For ZnSe (P6_3mc), a band gap of 1.08 eV is wanted, with a tolerance of 0.01 eV. The strain along [11-20] under uniaxial stress is changed from run to run, and the band gap is calculated each time with LDA in GPAW 26.7.0. The structures were not relaxed in these calculations. They had already been relaxed with PBEsol. For this question, the settings at which runs can be carried out are -2.4, -1.6, -0.8 and 0 %, and no others.

First, the calculation is run at 0 %, giving 1.17 eV. The first run was made at an end of the range, and the value obtained was too high. Only the settings on one side therefore remain, so -1.6 % is tried next. It gives 1.12 eV. A linear estimate from the last two runs puts the target at about -2.88 %. Since the nearest setting that can be used is -2.4 %, the next run is made there. It gives 1.08 eV. The target is therefore met within the tolerance, and the search ends here after three runs.